**Finding a crystal with a set longitudinal speed of sound among crystals of space group Cm that contain tellurium**

Which of 8 crystals of space group Cm that contain tellurium reaches a longitudinal speed of sound of 3.31 km/s? A deviation of up to 0.04 km/s is accepted. The candidates are calculated one after the other, using Stillinger-Weber in LAMMPS. Known values of the mean nearest-neighbour distance from earlier calculations are listed for all candidates.

| candidate | mean nearest-neighbour distance (Å) |
|---|---|
| Zn2Cd3Te2Se2S | 2.540 |
| Zn3HgTe2SeS | 2.489 |
| Hg7Te5S2 | 2.664 |
| ZnCd6Te6Se | 2.710 |
| Hg4TeSe2S | 2.608 |
| Zn4TeSe2S | 2.434 |
| Cd4TeSe2S | 2.601 |
| ZnCd3Hg4Te8 | 2.758 |

Guide for the search: earlier results for crystals of space group Cm that contain tellurium. In these, the longitudinal speed of sound is mostly lower where the mean nearest-neighbour distance is larger.

1. Run 1: Zn3HgTe2SeS. Result: 4.09 km/s.
2. Too high. The next pick is Hg4TeSe2S, whose mean nearest-neighbour distance is larger, at 2.608 Å. It gives 3.06 km/s.
3. By a straight line through the last two points, the target needs a mean nearest-neighbour distance of about 2.579 Å. Of the remaining crystals, Cd4TeSe2S is closest with 2.601 Å. It yields 4.02 km/s.

Outcome: no crystal found. Range expected for the mean nearest-neighbour distance: 2.601 Å to 2.608 Å. This range follows from the results so far and the search rule. No untried candidate lies within it. Closest result: 3.06 km/s, obtained for Hg4TeSe2S. Runs made in total: three runs.